Screen of crystals that contain silicon by minimum direct gap

The target is a minimum direct gap of 1.4 eV, with a tolerance of 0.1 eV, among 8 crystals that contain silicon. Each candidate is calculated in turn with LDA in CP2K. Each candidate's volume per atom comes from earlier calculations and is shown in the following table.

\begin{tabular}{lr}
\hline
candidate & volume per atom (Å³) \\
\hline
Si4Ge (R-3m) & 19.964 \\
CdSiP2 (I-42d) & 20.516 \\
Si2Ge (Cm) & 20.238 \\
SiSn (wurtzite) & 25.860 \\
Zn2SiGeAs4 (Pc) & 21.306 \\
Zn3SiGe2N6 (C2/m) & 8.953 \\
SiGe2 (Imm2) & 20.990 \\
Si2Ge3Sn (I-4m2) & 22.603 \\
\hline
\end{tabular}

Within crystals that contain silicon, earlier results point to a smaller minimum direct gap for those with a larger volume per atom, in most cases. This serves as a guide in the search.

1. For CdSiP2, the first candidate, the result is 1.2 eV.
2. Since the value is below the target, a candidate with a smaller volume per atom is chosen: Si4Ge, at 19.964 Å³. Its result is 1.4 eV.

This crystal is the one that was looked for, found after two runs.